Here the task was to find, among 9 crystals that contain scandium, a crystal with a density of 12.7 g/cm³ (tolerance 0.1 g/cm³). We worked through them one by one with PET-OMat-S calculations in UPET 0.3.1. What we knew going in was the mean atomic mass of each candidate, shown below.

```
candidate       structure  mean atomic mass (u)
ScInTeS2             Imm2                 70.30
ScPt2Sn           Heusler                138.46
Sc6Al3GaIn2N12        P-1                 34.09
KScTaBiO6            P4mm                 57.00
Na3ScF6             Fm-3m                 22.79
Ba4Y2ScSbSe10          Cm                 93.53
Sc3AlN4            I4/mmm                 27.23
MgSc2S4            spinel                 34.64
Sc3GaN4             P-6m2                 32.58
```

Earlier results for crystals that contain scandium showed that those with a higher mean atomic mass mostly had a higher density. We used that to guide the choice. Our first calculation was for Sc3GaN4 and gave a density of 4.1 g/cm³. To bring the value up, the next pick had a higher mean atomic mass. It was ScPt2Sn, whose mean atomic mass was 138.46 u, and the result was 12.7 g/cm³. That result met the target, and we were done after two runs.